## Thickness of a film with (11-20) faces needed for a chosen surface energy in ZnSiN2 (P3m1)

For ZnSiN2 (P3m1), we look for the thickness of a film with (11-20) faces that brings the surface energy to 1.225 J/m², to within 0.003 J/m², using PET-MAD-S 1.6 calculations in UPET. Runs can be done only at 4.6, 6.1, 7.7 and 9.2 Å, and at no other settings.

The first run, at 6.1 Å, gives 1.230 J/m². The value is too high so far. One run is not enough to tell which direction helps, so we try 9.2 Å next, which gives 1.157 J/m². The target lies between the results at 6.1 Å and 9.2 Å, so the next run is at 7.7 Å, between the two. It gives 1.223 J/m². Close enough to 1.225 J/m², so no further runs are needed.